Target: a minimum direct gap of 1.188 eV, within 0.200 eV. Candidates: 8 crystals of two elements. Each is calculated in turn with HSE06 in Quantum ESPRESSO. Before these calculations, all structures had been relaxed with r2SCAN. The table lists the mean atomic mass of all candidates, known beforehand.

| candidate | structure | mean atomic mass (u) |
|---|---|---|
| CaCl2 | Pnnm | 37 |
| Ba2S3 | I4_1md | 74 |
| Ag2O | Pn-3m | 77 |
| SrO2 | I4/mmm | 40 |
| CdP4 | P2_1/c | 47 |
| Ca3P2 | P-3m1 | 36 |
| ZnO | wurtzite | 41 |
| SiO2 | P3_221 | 20 |

For crystals of two elements, earlier results indicate that the minimum direct gap is mostly smaller where the mean atomic mass is higher. The search uses this to decide which candidate to try. The first candidate is Ba2S3. Its minimum direct gap is 2.632 eV. That is too high. So the next candidate has a higher mean atomic mass: Ag2O, with 77 u. It gives 1.136 eV. This is the crystal searched for. The search ends.